### Which of the crystals that contain germanium has the estimated Vickers hardness we need

The question was which of 11 crystals that contain germanium has an estimated Vickers hardness of 31.9 GPa, to within 0.5 GPa. I calculated the estimated Vickers hardness for one candidate at a time with GFN1-xTB in tblite. The candidates' bulk moduli, from calculations done earlier, are set out in this table:

| candidate | structure | bulk modulus (GPa) |
|---|---|---|
| SiGeC6 | P-4m2 | 302.78 |
| Ge7Sn3 | Imm2 | 66.01 |
| SiGe | Pm | 76.70 |
| Si3Ge2Sn | Cm | 75.38 |
| SiGe4Sn | C2 | 52.31 |
| Ge3C | P3m1 | 94.79 |
| Si3GeSn4 | Cm | 60.77 |
| SiGe4Sn5 | Cm | 65.01 |
| Si5Ge2Sn2C | Cm | 88.31 |
| GeC | P3m1 | 160.06 |
| Ge3Sn | Fmm2 | 64.56 |

For crystals that contain germanium, previous results suggest that where the bulk modulus is higher, the estimated Vickers hardness is mostly higher too. I let that guide the search.

1. The first candidate was GeC, with an estimated Vickers hardness of 16.4 GPa.
2. Too low, so I moved to a crystal with a higher bulk modulus, namely SiGeC6 (302.78 GPa), which gave 31.6 GPa.

So this is the crystal in question, and the search ended after two runs.